Using r2SCAN in VASP 6.6.1, I look for the biaxial strain in the (001) plane at which the in-plane stress of FePt (P4/mmm) equals 2.7 GPa, within 0.5 GPa. You can choose among -1.6, -0.8, +0.8 and +1.6 %, since these are the settings at which runs can be done.

At -1.6 %, the first result is -6.1 GPa. The value so far is too low. Since more stretching needs more tensile stress, I know which side to search on, and I try -0.8 % next. It gives -2.9 GPa. Drawing a straight line through the last two results, I expect the target near +0.60 %. I run the closest available setting, +0.8 %, and get 2.4 GPa. The result lies within the tolerance, so I am done after three runs.

Here are all of these runs in one table, in the order I carried them out.

| strain (%) | in-plane stress (GPa) |
|---|---|
| -1.6 | -6.1 |
| -0.8 | -2.9 |
| 0.8 | 2.4 |